# Locating the biaxial strain in the (100) plane at which ZrO2 (Pca2_1) attains a given mean nearest-neighbour distance

Using LAMMPS 22 Jul 2025 with rigid-ion Morse, we determine the biaxial strain in the (100) plane at which the mean nearest-neighbour distance of ZrO2 (Pca2_1) comes to 2.086 Å, allowing a tolerance of 0.002 Å. Runs are limited to -3.6, -2.4, -1.2 and 0 %, and no intermediate settings are available.

The initial calculation at 0 % yields 2.107 Å. So far the value is too high. It is known that stretching a crystal usually moves its atoms apart. The search therefore moves to -2.4 %, which gives 2.085 Å. This lies within the tolerance, and the search is complete after two runs in total.